For C (diamond), we look for the strain along [110] under uniaxial stress at which the band gap comes to 3.931 eV, allowing 0.009 eV either way. We use PBEsol in the unnamed code for each calculation. We can only run the calculations at the following settings: -1.5, -1, -0.5 and 0 %. Values in between are not available.

For a start, we try −0.5 %, which gives 3.991 eV. Too high. To see which way the value moves, we need a second run, this time at −1 %. It gives 3.947 eV. Good direction, but not enough. We try −1.5 %, further on, which gives 3.901 eV. The settings −1.5 % and −1 % are neighbours, and the target of 3.931 eV lies between their results, but neither result is within the tolerance. The closest is −1 %, with 3.947 eV. A straight line between the two results reaches the target at about −1.17 %.